Finding the biaxial strain in the (110) plane that gives BaSrHf2O6 (P4/mmm) a desired density

To find out which biaxial strain in the (110) plane gives BaSrHf2O6 (P4/mmm) a density of 7.84 g/cm³, within 0.03 g/cm³, we carry out a series of PBEsol calculations in VASP 6.6.1. Calculations are available only at the following settings: -3, -1.5, 0, +1.5 and +3 %.

The search opens with a run at 0 %, which gives 8.02 g/cm³. The value so far is too high. Since stretching a crystal usually lowers its density, the next setting to try is +1.5 %, which gives 7.86 g/cm³. This is close enough to 7.84 g/cm³ to end the search, which took two runs in total.